Here we search for the biaxial strain in the (001) plane that brings the mean nearest-neighbour distance of Ti3Au (Pm-3n) to 2.6108 Å within 0.0010 Å, using PET-MAD-S 1.6 in UPET 0.3.1. We can only run the calculation at the following settings: -0.8, 0, +0.8 and +1.6 %.

Our first calculation is at 0 %. It gives 2.6264 Å. The value so far is too high. Since stretching a crystal usually moves its atoms apart, the next run uses -0.8 %, which gives 2.6111 Å. This matches the target of 2.6108 Å within the tolerance, so the search stops after two runs.